This search covers 13 crystals that contain hafnium. The target band gap is 2.415 eV, within 0.200 eV. Candidates are calculated one after the other with r2SCAN in VASP. These calculations start from structures relaxed with another method, PBEsol. Each candidate's mean atomic mass is already available:

| candidate | structure | mean atomic mass (u) |
|---|---|---|
| Hf2SiGeO8 | P2/m | 48.81 |
| HfSnS4 | Cmmm | 70.91 |
| HfW2GeO8 | P4/mmm | 62.23 |
| ZrHfTi2O8 | Pm | 41.12 |
| Sr2ZrHfO6 | Pmna | 54.09 |
| KCaHfNbO6 | F-43m | 44.66 |
| HfSi2 | Fddd | 78.22 |
| BaHfAl2O6 | P4/mmm | 46.58 |
| HfGeO4 | F-43m | 52.52 |
| Hf2GeN4 | P2_1/m | 69.38 |
| Zr3HfW2N6 | P-3m1 | 75.32 |
| Zr3HfO8 | Pm | 48.35 |
| Hf2Ti3N5 | I4/mmm | 57.06 |

Earlier results for crystals that contain hafnium show a trend. Those with a higher mean atomic mass mostly have a smaller band gap. This guides the choice of candidates. The first candidate, KCaHfNbO6, gives 2.966 eV. This is too high. The next choice is Hf2SiGeO8, whose mean atomic mass is higher, at 48.81 u. It gives 2.406 eV. This crystal is the one sought. The search ends.